Worked exercise: from a list of 15 crystals that contain nitrogen, identify one with a Debye temperature of 618.9 K, give or take 20.0 K. The calculations use PET-OMat-S in UPET 0.3.1 and are done one by one.

The table below gives the volume per atom of each candidate, taken from earlier calculations.

| candidate | structure | volume per atom (Å³) |
|---|---|---|
| HfNb2CN2 | P3m1 | 11.5 |
| TaVN | P3m1 | 12.2 |
| ZrCr3N4 | Cmmm | 9.8 |
| YSc3InN5 | Cmcm | 12.5 |
| YNbN2 | P6_3/mmc | 12.3 |
| Sc2Al2GaN5 | Imm2 | 12.4 |
| ScIn2N3 | P-3m1 | 12.5 |
| GaIn2Sb2N | P3m1 | 26.9 |
| TaMoN2 | P-3m1 | 10.5 |
| Hf4Cr2CN | P-3m1 | 15.6 |
| Ta2WN3 | P-6 | 11.3 |
| Hf5CN4 | R-3m | 11.8 |
| Al3Ga3In2N8 | Pm | 12.3 |
| AlN | P6_3/mmc | 9.9 |
| Pt2NCl | P-4m2 | 15.8 |

Previous results for crystals that contain nitrogen suggest that a larger volume per atom generally accompanies a lower Debye temperature. The choice of candidate is guided by this.

We begin with HfNb2CN2, and its Debye temperature is found to be 539.9 K.

To bring the value up, we move to ZrCr3N4, whose volume per atom of 9.8 Å³ is smaller. Its result is 702.7 K.

A linear estimate from the last two results points to a volume per atom of roughly 10.7 Å³. Among those not yet tried, TaMoN2 lies nearest with 10.5 Å³, and we obtain 622.2 K.

With this result we have found the crystal sought, and the search ends.